### A crystal with the target shear modulus among crystals that contain aluminium

I looked for a crystal among 9 crystals that contain aluminium whose shear modulus is 55 GPa, allowing 2 GPa either way, using vdW-DF-C09 in SIESTA on one candidate at a time. I list the formation energy of each candidate here, as known from earlier calculations.

| candidate | formation energy (eV/atom) |
|---|---|
| AlGaSe5 (I-4) | -0.4978 |
| Al2PN (R3m) | -0.7992 |
| AlPSe4 (I-4) | -0.3613 |
| Ba3Al2In2 (Immm) | -0.3869 |
| Ba3Al2Pb2 (Immm) | -0.5373 |
| ScAlIn2O6 (R3) | -2.6102 |
| ScAlBi2O6 (R3) | -2.3121 |
| MnAlCoSi (F-43m) | -0.4628 |
| Al2TeSe (R3m) | -0.5129 |

In earlier results for crystals that contain aluminium, the formation energy and the shear modulus mostly move in opposite directions, with a higher formation energy usually meaning a lower shear modulus. This guides my choice.

I start with ScAlIn2O6, which gives 74 GPa.

Too high, so I move to a higher formation energy and pick ScAlBi2O6 (-2.3121 eV/atom). The result is 56 GPa.

This is the crystal I was looking for.